This section determines the strain along [001] under uniaxial stress at which YZrHf2 (Pmm2) attains a density of 8.884 g/cm³, with a tolerance of 0.008 g/cm³. All runs use r2SCAN in the unnamed plane-wave code. The settings open to calculation are 0, +1.2, +2.4 and +3.6 %.

Starting at 0 %, we obtain 9.046 g/cm³. At this stage the value is too high. Because stretching a crystal usually lowers its density, the search moves to +1.2 %. The result is 8.990 g/cm³. A straight line through the last two runs reaches the target at about +3.5 %. The nearest available setting is +3.6 %, and it gives 8.880 g/cm³. This meets the target of 8.884 g/cm³ within the tolerance. The search stops after three runs.